Problem: find the number of layers at which the minimum direct gap of GaSe (P6_3mc) reaches 3.66 eV within 0.06 eV. The minimum direct gap is calculated with PBE0@PBE in GPAW. Before the calculations reported here, each structure was relaxed using PBE+D3(BJ). Runs can be performed at 1, 2, 3 and 4 layers, and at no other setting.

The search begins at 4 layers, where the value obtained is 2.44 eV.

With 3 layers, the next run gives 2.61 eV. This setting was chosen because the first run, made at the outermost available setting, gave a value below the target, which leaves settings on one side only.

The change was in the correct direction but too small. Continuing to 2 layers gives 2.92 eV.

The previous step did not go far enough, so the setting is moved on in the same direction, to 1 layer. This gives 3.65 eV.

With this result the target of 3.66 eV is reached within the tolerance, and the search stops.